### Search over pressure for the band gap of K2AgSbCl6 (Fm-3m)

Which pressure brings the band gap of K2AgSbCl6 (Fm-3m) to 0.94 eV, within 0.01 eV? WC calculations in PySCF are made at several settings to find out. The crystal structures were relaxed beforehand with PBEsol. The available settings are limited to 0, 1, 2 and 4 GPa.

The first run, at 0 GPa, gives 1.05 eV. With the extreme setting, the first result was too high. The search therefore continued on the one remaining side with 1 GPa, which gave 0.99 eV. A linear estimate points to roughly 1.8 GPa, so the next run is at the nearest setting, 2 GPa. It gives 0.94 eV. This lies within the tolerance of the target, so the search ends.